One candidate at a time, PET-OMat-S calculations in UPET give the Young's modulus of 12 crystals of space group Cm, until one reaches 251.74 GPa within 9.00 GPa.

For each candidate, the volume per atom is already known from previous calculations:

| candidate | volume per atom (Å³) |
|---|---|
| ScAl4GaN6 | 11.394 |
| Au3SiSn3 | 23.445 |
| Mg3Zn2CdTe6 | 33.103 |
| Si6GeSn2C3 | 17.630 |
| SiGeSn2N4 | 13.652 |
| Li2Pd7Pt7 | 15.004 |
| NiPdPt6Si8 | 14.913 |
| TaNb2Co3 | 14.417 |
| Ta3NbAsP3 | 16.385 |
| Mn5Fe5Si2B4 | 9.884 |
| Co2NiRu | 11.620 |
| Al2Ga2InAs2P3 | 22.939 |

Within crystals of space group Cm, earlier results link a larger volume per atom to a lower Young's modulus in most cases. This points the search to the next candidate.

For Si6GeSn2C3, calculated first, the result is 117.79 GPa. This is too low, so a crystal with a smaller volume per atom is next: Mn5Fe5Si2B4, with 9.884 Å³. It gives 305.29 GPa. Based on a straight line through the last two values, the target lies at a volume per atom of approximately 12.096 Å³. The closest candidate not yet calculated is Co2NiRu, at 11.620 Å³, and its result is 257.14 GPa. Its value matches the target of 251.74 GPa within the tolerance, so this is the crystal the search looked for.